Screening crystals that contain niobium for a wanted maximum zone-centre phonon frequency without LO shift

Out of 13 crystals that contain niobium, we want the one with a maximum zone-centre phonon frequency without LO shift of 773.5 cm⁻¹ within 20.0 cm⁻¹. The maximum zone-centre phonon frequency without LO shift comes from PBEsol calculations in the unnamed plane-wave code, done candidate by candidate.

For every candidate we already know the mean atomic mass. It is listed below.

| candidate | structure | mean atomic mass (u) |
|---|---|---|
| NbMo2CN2 | I4mm | 54 |
| NbMo | P2_1/m | 94 |
| NbAu3 | P4/mmm | 171 |
| NbAuN2 | R-3m | 79 |
| Ta2NbVO10 | Pmm2 | 48 |
| NbNiWMo | F-43m | 108 |
| TaNb2Re | P2/m | 138 |
| TiNbMo | I4mm | 79 |
| ScNbO4 | I4_1/a | 34 |
| ZrNbMo2N4 | P4/mmm | 54 |
| YNbN2 | P6_3/mmc | 52 |
| NbMoSi4 | C2/m | 50 |
| Sr2NbInO6 | Fm-3m | 48 |

Earlier results for crystals that contain niobium show that those with a higher mean atomic mass mostly have a lower maximum zone-centre phonon frequency without LO shift. We use this to guide the choice among the candidates.

For ZrNbMo2N4, the first candidate, the maximum zone-centre phonon frequency without LO shift is 584.1 cm⁻¹. Too low. The next candidate is ScNbO4, with a lower mean atomic mass of 34 u, and it gives 775.3 cm⁻¹. The result lies within the tolerance, so this crystal is the one we wanted.